This search looks for the pressure that brings the density of ZnCdF4 (Cmmm) to 5.58 g/cm³ within 0.03 g/cm³. All runs use PET-MAD-S 1.6+D3(BJ) in UPET. Runs are possible at 0, 3, 6, 9 and 12 GPa only, so the answer has to be one of these settings.

The first run, at 0 GPa, gives 5.31 g/cm³. So far the result is too low, and because pressure raises the density, the search moves to 3 GPa. There the calculation gives 5.46 g/cm³. According to a straight line through the two latest runs, the target should be met near 5.4 GPa. The nearest setting, 6 GPa, gives 5.59 g/cm³. This is within the tolerance, and the search ends after three runs.

Below, the runs are collected in the order in which they were performed.

| pressure (GPa) | density (g/cm³) |
|---|---|
| 0 | 5.31 |
| 3 | 5.46 |
| 6 | 5.59 |